A wanted Young's modulus and where to find it among crystals of 5 elements

The question is which of 13 crystals of 5 elements has a Young's modulus of 139.7 GPa within 6.0 GPa. To answer it, we calculate the Young's modulus with SevenNet-0 in SevenNet 0.13.0, taking the candidates one by one. Before starting, we list the formation energy of each candidate, which is known from earlier calculations.

| candidate | formation energy (eV/atom) |
|---|---|
| MgSiGeSnN4 (P1) | −0.448 |
| HfTi2NbPb4O12 (Amm2) | −2.323 |
| Al4B4Sb2As5P (P1) | −0.035 |
| BaSrHfTiO6 (Amm2) | −3.279 |
| SrLi2TaNbO7 (P4/mmm) | −2.740 |
| Ba4ZrHfNb2O12 (P4/mmm) | −3.055 |
| Na3LiH8Cl4O4 (C2/m) | −1.398 |
| Y3ScZrHfO10 (Cm) | −3.538 |
| Y2Sc2ZrHfO10 (Cm) | −3.540 |
| Sr5CaGeSnO2 (Amm2) | −1.514 |
| BaSrTiNbO6 (Pmmm) | −2.977 |
| Mg2Zn2SiSnO8 (C2/m) | −2.070 |
| BaSrHfSnO6 (R-3m) | −2.828 |

Within crystals of 5 elements, earlier results show that a lower Young's modulus is mostly found together with a higher formation energy, and we let this guide the choice. The first candidate is Na3LiH8Cl4O4, and the calculation gives a Young's modulus of 26.7 GPa. As the last result is too low, we pick Y2Sc2ZrHfO10, whose formation energy of −3.540 eV/atom is lower, and find 138.3 GPa. This crystal thus meets the target of 139.7 GPa within the tolerance, and the search is complete after two runs.